Goal: the biaxial strain in the (11-20) plane at which the volume per atom of AuPd (R-3m) reaches 15.894 Å³, within 0.040 Å³. Calculations use PET-OMAD-S in UPET 0.3.1. Calculations can be done for -3, -1.5, 0, +1.5 and +3 % and for no other settings.

Starting point: −3 %. Result: 15.414 Å³. The value so far is too low. It is known that stretching a crystal usually gives it more volume. So the next setting is 0 %. It gives 15.692 Å³. By a straight line through the last two results, the target lies near +2.2 %. +1.5 % is the closest setting available. It yields 15.906 Å³. This lies within the tolerance. The search ends.